The ionisation energy of sheets that contain manganese and a search for a chosen value

I tried to identify which of 12 sheets that contain manganese has an ionisation energy matching 5.13 eV within 0.05 eV. For this I ran PBEsol calculations in VASP 6.6.1, one candidate at a time. The table below lists the mean nearest-neighbour distance of each candidate, taken from earlier calculations.

| candidate | mean nearest-neighbour distance (Å) |
|---|---|
| MnCdBr2Cl2 | 2.60 |
| MnCdBr4 | 2.68 |
| MnBi2S4 | 2.65 |
| MnBiSbSe4 | 2.74 |
| MnCdCl4 | 2.54 |
| MnCdBr3Cl | 2.63 |
| MgMnBr4 | 2.66 |
| MnBiSbTe4 | 2.93 |
| TiMnCl6 | 2.36 |
| MnBiSbS4 | 2.63 |
| MnBi2Se4 | 2.77 |
| MnNiCl4 | 2.40 |

I chose the next candidate based on earlier results for sheets that contain manganese, where a larger mean nearest-neighbour distance usually comes with a lower ionisation energy. The first candidate I calculated was MnCdBr3Cl, and its ionisation energy came out as 6.05 eV. Because the result was too high, I looked for a larger mean nearest-neighbour distance and chose MnBiSbTe4 at 2.93 Å. I got 4.49 eV. I drew a straight line through my last two results, which reaches the target at a mean nearest-neighbour distance of roughly 2.81 Å. I therefore chose MnBi2Se4, whose mean nearest-neighbour distance is 2.77 Å, and got 5.14 eV. So this is the crystal I was searching for, and I stopped at this point.